Goal: find the share of Zr replaced by Nb at which ZrB2 (P6/mmm) has a mean nearest-neighbour distance of 2.06 Å, give or take 0.01 Å. Method: PBE in Quantum ESPRESSO. The settings we could run are 0, 33.3, 66.7 and 100 %. Nothing in between was computed.

Run 1 at 33.3 % comes out at 2.04 Å. Below target. To see which way to go, the next run is at 100 %, with 2.01 Å. Wrong direction. Going to the other side, at 0 %, gives 2.07 Å. Good enough. The search ends here, after three runs in total.